To find the biaxial strain in the (0001) plane that gives AlB4PN4 (R3m) a volume per atom of 8.038 Å³ (within 0.010 Å³), I ran a series of MACE-MPA-0 calculations in MACE. Of all the settings one might want, only -0.75, 0, +0.75 and +1.5 % can actually be computed.

At 0 % the result is 7.943 Å³. So far the result is too low, and because stretching a crystal usually gives it more volume, the search moves to +1.5 %. That run gives 8.126 Å³.

Drawing a straight line through the last two points puts the target near +0.78 %. I used +0.75 %, the closest available setting, and got 8.034 Å³. That is within tolerance of the target, so the search stops here.

The full list of runs, in the order they were carried out, is below.

```
strain (%)  volume per atom (Å³)
0                          7.943
1.5                        8.126
0.75                       8.034
```